**Which of the crystals of space group R3m has the wanted effective hole mass**

LAK calculations in VASP are run one candidate at a time to find which of 13 crystals of space group R3m has an effective hole mass of 0.467 mₑ, within 0.020 mₑ. PBEsol was used beforehand to relax the crystal structures. The table below lists the minimum direct gap of each candidate, taken from earlier calculations.

| candidate | minimum direct gap (eV) |
|---|---|
| Y2GaInN4 | 1.917 |
| Zn4PbSe5 | 1.511 |
| Zn4HgSe2S3 | 1.672 |
| YAl2InN4 | 2.547 |
| Zn5SeS4 | 2.674 |
| Y2Ni2BiSb | 1.258 |
| Ga3InP4 | 1.919 |
| Si7Ge | 2.032 |
| MgScGaO4 | 4.205 |
| In4As3P | 0.784 |
| Y2AlInN4 | 2.003 |
| Ga3In4AsP6 | 1.067 |
| AlIn6As2P5 | 1.358 |

For crystals of space group R3m, earlier results indicate that the effective hole mass is mostly larger where the minimum direct gap is larger, which informs the choice of candidate. First, Y2Ni2BiSb is calculated, giving 0.223 mₑ. Since the result is too low, Ga3InP4 is chosen for its larger minimum direct gap (1.919 eV). It gives 0.313 mₑ. A straight line through the last two results puts the target at a minimum direct gap of about 3.050 eV. Of those left, Zn5SeS4 comes nearest (2.674 eV), and it gives 0.477 mₑ. This is within the tolerance of the target, so this crystal is the one sought.